This search looks for the biaxial strain in the (010) plane that brings the minimum direct gap of Na2CO3 (C2/m) to 4.767 eV, within 0.010 eV, using r2SCAN in GPAW. Runs are possible only at -1, 0, +1 and +2 %.

The first run, at 0 %, gives 4.960 eV. Too high, with no direction known from one run. Second run at +1 %: 4.863 eV.

Following a straight line through the last two runs, about +2.0 % should hit the target. At +2 %, the nearest setting available, the result is 4.765 eV. Target reached within the tolerance after three runs, so no further runs are needed.